The question is which thickness of a film with (11-20) faces gives VN (WC type) a density of states near the Fermi level of 0.618 states/eV per atom, within 0.020 states/eV per atom. It is answered by calculations with PBEsol, carried out in Quantum ESPRESSO 7.5. Calculations are available only at the following settings: 4.1, 5.4, 6.8 and 8.1 Å.

The first setting tried is 5.4 Å, and the value there is 0.762 states/eV per atom.

Too high so far. To find out which way to move, a second run is made at 4.1 Å, and it yields 1.011 states/eV per atom.

This is further from the target than before, so 6.8 Å, in the opposite direction, is tried next. It gives 0.666 states/eV per atom.

The step was in the right direction but fell short. A run further on, at 8.1 Å, yields 0.621 states/eV per atom.

This is within the tolerance, and the search ends after four runs.